Setting the bulk modulus of AlGaInAs3 (Pm) by adjusting the share of As replaced by Sb

We want the share of As replaced by Sb at which AlGaInAs3 (Pm) has a bulk modulus of 51.5 GPa, give or take 0.8 GPa, and find it with PET-OMat-S+D3(BJ) in UPET. The runs are restricted to 0, 33.3, 66.7, 83.3 and 100 %. No other settings can be used.

At 0 %, the first value obtained is 63.5 GPa.

The first setting tried sits at the edge of the range, and the result was too high. Only settings on one side are left to try. 66.7 % comes next and yields 51.8 GPa. This meets the target of 51.5 GPa within the tolerance, so no further runs are needed.